For B13C2 (R-3m), the biaxial strain in the (10-10) plane is changed until the mean nearest-neighbour distance is 1.6139 Å, within 0.0020 Å. All runs are done with MACE-MPA-0 in MACE. Only the values -1.5, -0.75, 0, +0.75 and +1.5 % can be sampled in the calculations.

A first run at 0 % yields 1.6309 Å. The value is too high at this point. We moved to -1.5 %, since stretching a crystal usually moves its atoms apart. The new value is 1.6147 Å. The value is within the tolerance. No further runs are needed. The search took two runs.